# Cs2CdS2O6 (R-3m): pressure required for a target mean nearest-neighbour distance

Calculations with PBEsol in GPAW determine at which pressure the mean nearest-neighbour distance of Cs2CdS2O6 (R-3m) reaches 1.8744 Å within 0.0010 Å. Calculations are available only at 0, 1.5, 3 and 6 GPa.

We start at 0 GPa, which gives 1.9004 Å. 3 GPa is chosen next because the value is too high and pressure usually brings the atoms closer together. It gives 1.8870 Å.

From a straight line through the last two results, the target lies at about 5.8 GPa. We run at 6 GPa, the nearest setting available, and obtain 1.8749 Å. This is within tolerance of the target, and the search ends.

All runs described above are listed below in the order in which they were performed.

| pressure (GPa) | mean nearest-neighbour distance (Å) |
|---|---|
| 0 | 1.9004 |
| 3 | 1.8870 |
| 6 | 1.8749 |